**Finding the strain along [110] under uniaxial stress that gives ScAgSe2 (I4_1/amd) the wanted transverse strain**

At which strain along [110] under uniaxial stress does the transverse strain of ScAgSe2 (I4_1/amd) reach -0.431 %, within 0.100 %? I answer this question with PBE calculations in GPAW 26.7.0. The settings at which I am able to carry out runs are -2, -1, +1 and +2 %.

The first run, at -1 %, gives 0.503 %. My result is too high at this point. Since a crystal that is stretched in one direction usually shrinks across it, the next setting should be +1 %. It gives -0.484 %. This is within the tolerance, so the search ends here. To hit -0.431 % exactly, interpolation between the runs points to about +0.89 %.